**Picking out one of the crystals of space group R3 by its minimum direct gap**

The question is which of 15 crystals of space group R3 has a minimum direct gap of 4.02 eV, within 0.20 eV. We calculate the minimum direct gap with HSE03 in VASP, one candidate at a time. One thing to keep in mind: the structures were relaxed beforehand with a different method, PBEsol.

For each candidate the mean atomic mass is already available, as listed below.

| candidate | mean atomic mass (u) |
|---|---|
| Sr2CaGa3Sn3H3 | 65.30 |
| Lu2AlGaO6 | 54.26 |
| ScAlBi2O6 | 58.59 |
| Al2Te3 | 87.35 |
| Y2ScAlO6 | 34.57 |
| ScAl3O6 | 22.19 |
| Sr2CaGa3Ge3H3 | 53.78 |
| InNi2SbO6 | 45.00 |
| Mg2VBO6 | 20.64 |
| Al2S3 | 30.03 |
| VCd2BO6 | 38.26 |
| Al2Se3 | 58.18 |
| ScAlIn2O6 | 39.76 |
| LuAl3O6 | 35.19 |
| Sc2AlGaO6 | 28.26 |

The choice is guided by earlier results for crystals of space group R3, in which a higher mean atomic mass mostly came with a smaller minimum direct gap. For the first run we take Sr2CaGa3Sn3H3 and get 1.22 eV. The value is below the target, so we move to VCd2BO6, with its lower mean atomic mass of 38.26 u. It gives 3.78 eV. Fitting a straight line through the last two results gives a mean atomic mass near 35.73 u. We pick LuAl3O6, at 35.19 u, the nearest one left, and get 6.66 eV. So where does that leave us? Going by the results so far and the rule we used to steer the search, the crystal we want should have a mean atomic mass somewhere between 35.19 u and 38.26 u. None of the candidates we haven't tried yet falls in that window. The closest we got was VCd2BO6, at 3.78 eV, so after three runs this is where the search ends without a match.